Using PBEsol in VASP, we look for the biaxial strain in the (001) plane that brings the density of CaSn3Se2S2 (P4/mmm) to 5.339 g/cm³, within 0.020 g/cm³. The runs are restricted to -2, -1, 0, +1 and +2 %. No other settings can be used.

We start at +2 %, which gives 4.985 g/cm³. So far the result is too low, and we know that stretching a crystal usually lowers its density. That points to +1 % as the next setting. It gives 5.072 g/cm³. The linear estimate based on the last two results is about −2.1 %, so the next run is at −2 %, the nearest available setting. It gives 5.349 g/cm³. This meets the target of 5.339 g/cm³ within the tolerance, so no further runs are needed.